# Search over share of Ge replaced by Ti for a target formation energy of Ge2N2O (Cmc2_1)

Calculations with PBEsol in VASP 6.6.1 are used to find the share of Ge replaced by Ti at which the formation energy of Ge2N2O (Cmc2_1) comes to -1.89 eV/atom, within 0.05 eV/atom. Runs are possible at 25, 50, 75 and 100 % and at no other settings.

A first run was made at 75 %, giving -1.57 eV/atom. A second run at 25 % was needed, because the value was too high and one run alone gives no direction. It yielded -0.95 eV/atom. The next run was made on the other side, at 100 %, because the last step had gone the wrong way. It gave -1.90 eV/atom. This agrees with the target of -1.89 eV/atom within the tolerance. The search is therefore completed, after three runs. The setting that would give exactly -1.89 eV/atom is estimated at about 99.2 % by interpolation between the runs.

All completed runs are given in the following table, listed in the order in which they were made.

| share replaced (%) | formation energy (eV/atom) |
|---|---|
| 75 | -1.57 |
| 25 | -0.95 |
| 100 | -1.90 |